To find which of 13 crystals of four elements has a bulk modulus of 141.3 GPa within 6.0 GPa, we run PET-OMat-S calculations in UPET 0.3.1, one candidate at a time.

From earlier calculations, we have the following values of volume per atom for the candidates.

```json
[
  {"candidate": "AlInB4N6", "structure": "P3m1", "volume per atom (Å³)": 8.16},
  {"candidate": "CuHgSeS", "structure": "P3m1", "volume per atom (Å³)": 23.58},
  {"candidate": "Mg2Zn4SeS5", "structure": "P3m1", "volume per atom (Å³)": 21.73},
  {"candidate": "Mg3Zn2Cd3Se8", "structure": "Pm", "volume per atom (Å³)": 27.15},
  {"candidate": "Zn2CdSeS2", "structure": "I-4m2", "volume per atom (Å³)": 23.23},
  {"candidate": "TiNbMn2O6", "structure": "R3", "volume per atom (Å³)": 11.75},
  {"candidate": "Ni2Pt2Si3Ge", "structure": "P4mm", "volume per atom (Å³)": 13.80},
  {"candidate": "RbFeNiAs2", "structure": "I-4m2", "volume per atom (Å³)": 21.07},
  {"candidate": "MnCrCoRh", "structure": "P4/nmm", "volume per atom (Å³)": 12.87},
  {"candidate": "AlGa2In2P5", "structure": "I-4m2", "volume per atom (Å³)": 22.96},
  {"candidate": "ZrNbNi2Si4", "structure": "Pmmm", "volume per atom (Å³)": 14.36},
  {"candidate": "KScI2N2", "structure": "P4/mbm", "volume per atom (Å³)": 31.47},
  {"candidate": "Zr2HfTiSi4", "structure": "Pm", "volume per atom (Å³)": 16.94}
]
```

Looking at earlier results for crystals of four elements, a larger volume per atom usually comes with a lower bulk modulus. The search makes use of this.

1. First up is KScI2N2, which gives 25.6 GPa.
2. Too low, so a smaller volume per atom is called for. The next choice is RbFeNiAs2, at 21.07 Å³, and it yields 39.0 GPa.
3. The value falls short, so we move to MnCrCoRh, with a smaller volume per atom of 12.87 Å³, and obtain 188.9 GPa.
4. From a linear estimate based on the last two results, the target lies at a volume per atom of about 15.47 Å³. Among those left, ZrNbNi2Si4 is nearest (14.36 Å³) and gives 143.8 GPa.

That makes it the crystal the search was after, and it ends after four runs.